Finding the pressure at which Be (hcp) reaches a chosen maximum zone-centre phonon frequency without LO shift

In this exercise we ask at which pressure the maximum zone-centre phonon frequency without LO shift of Be (hcp) reaches 745.8 cm⁻¹, within 3.0 cm⁻¹. We answer the question with PBE+D3 calculations in VASP 6.6.1. Keep in mind that runs are available only at 0, 2.5, 5 and 10 GPa, so the answer has to be one of these values.

At 0 GPa, where we start, the calculation gives 726.1 cm⁻¹.

Run one took an extreme setting and fell short. Settings on one side are all that is left. Trying 2.5 GPa gives 745.0 cm⁻¹. This lies within the tolerance of the target, so the search ends here.